The question here is at which pressure the mean nearest-neighbour distance of AlCo (CsCl type) reaches 2.420 Å, within 0.002 Å. We answer it with PET-MAD-S 1.6 calculations in UPET 0.3.1. The available settings are 0, 2.5, 5 and 10 GPa, and no others can be run.

At 0 GPa, the first calculation gives 2.443 Å.

The value so far is too high. Since pressure usually brings the atoms closer together, the next setting to try is 5 GPa, and it gives 2.419 Å.

This is close enough to the target of 2.420 Å, which ends the search after two runs.

An interpolation between the runs puts exactly 2.420 Å at roughly 4.79 GPa.